# A target in-plane Young's modulus among single layers

The question is which of 14 single layers reaches an in-plane Young's modulus of 25.5 N/m, with a tolerance of 1.0 N/m. CHGNet 0.3.0 calculations in the chgnet package test one candidate at a time.

The following values of mean nearest-neighbour distance for the candidates come from earlier calculations.

```
candidate  mean nearest-neighbour distance (Å)
TiO2                                     1.982
MoTe2                                    2.719
HfSn2Se6                                 2.697
FeCl3                                    2.410
HfTi2Se6                                 2.595
HfTe2                                    2.896
PbSe                                     3.033
SnSeS                                    2.650
CuBr                                     2.499
KF                                       2.657
Bi2S3                                    2.787
PbS                                      2.883
B3PN2                                    1.529
PbTe                                     3.175
```

Earlier results for single layers link mean nearest-neighbour distance and in-plane Young's modulus: where the mean nearest-neighbour distance is larger, the in-plane Young's modulus is mostly lower. This rule guides the search. The first candidate is B3PN2, and its in-plane Young's modulus comes out as 36.7 N/m. That is too high, so a crystal with a larger mean nearest-neighbour distance comes next: TiO2, with 1.982 Å. It gives 95.0 N/m. The result for TiO2 moved away from the target, against the rule of thumb, so mean nearest-neighbour distance is not all that counts. The search goes on. Since the value is too high, PbTe follows, with its larger mean nearest-neighbour distance of 3.175 Å. The result is 13.5 N/m. The last two results, joined by a straight line, suggest a mean nearest-neighbour distance of about 2.999 Å. Among the remaining crystals, PbSe at 3.033 Å is closest. It gives 12.7 N/m. With PbSe, the result moves away from the target despite its mean nearest-neighbour distance. The rule of thumb is only a guide, and the search continues. Since the value is too low, Bi2S3 follows, with its smaller mean nearest-neighbour distance of 2.787 Å. The result is 18.8 N/m. By a straight line through the last two results, the target lies at a mean nearest-neighbour distance of roughly 2.517 Å. Next is CuBr (2.499 Å), with a result of 24.6 N/m. This crystal meets the target within the tolerance, which ends the search.